For Sr2ZnMoO6 (Fm-3m), the biaxial strain in the (110) plane is varied until the mean nearest-neighbour distance reaches 2.0983 Å within 0.0020 Å. Each run is a PBE calculation in VASP 6.6.1. Results are available for -3, -2, -1 and 0 %, and nowhere in between.

Starting at −3 % gives a value of 2.0852 Å.

It is known that stretching a crystal usually moves its atoms apart. With the current value too low, the next setting is −1 %, and it gives 2.1097 Å.

Drawing a straight line through the last two results puts the target near −1.9 %. The closest setting on offer, −2 %, gives 2.0975 Å.

That result is close enough to 2.0983 Å, and the search stops after three runs.